## Matching a required effective hole mass within crystals of four elements

Which of 14 crystals of four elements has an effective hole mass of 0.465 mₑ within 0.100 mₑ? Candidates are calculated one at a time with r2SCAN in VASP 6.6.1. Minimum direct gap for each candidate, from earlier calculations:

| candidate | structure | minimum direct gap (eV) |
|---|---|---|
| HfTiPb2O6 | P4/mmm | 2.019 |
| AlAgSnTe4 | I-4 | 1.188 |
| Zn7HgTe7Se | Pm | 0.996 |
| K2AgBiCl6 | Fm-3m | 3.164 |
| Y2In3BN6 | Cm | 1.099 |
| TaNbAl2O8 | Cm | 4.333 |
| KYHf2O6 | Amm2 | 5.006 |
| Cu2AgPSe4 | I-42m | 0.543 |
| HfSiGe2O8 | Cmmm | 3.001 |
| Ga4SbAs2P | P-42m | 0.527 |
| InSb2BrO4 | P4/mmm | 2.053 |
| Ba2MgGe2O7 | P-42_1m | 4.474 |
| BaSr2Zr3O9 | P4/mmm | 4.108 |
| Zn5Hg3SeS7 | P3m1 | 0.634 |

Among crystals of four elements, minimum direct gap and effective hole mass mostly rise together in earlier results: a larger minimum direct gap goes with a larger effective hole mass. The search uses this.

InSb2BrO4 is calculated first. Its effective hole mass is 0.759 mₑ.

Since the value exceeds the target, HfTiPb2O6 is chosen next for its smaller minimum direct gap of 2.019 eV. Result: 0.466 mₑ.

This crystal meets the target of 0.465 mₑ within tolerance. The search ends after two runs.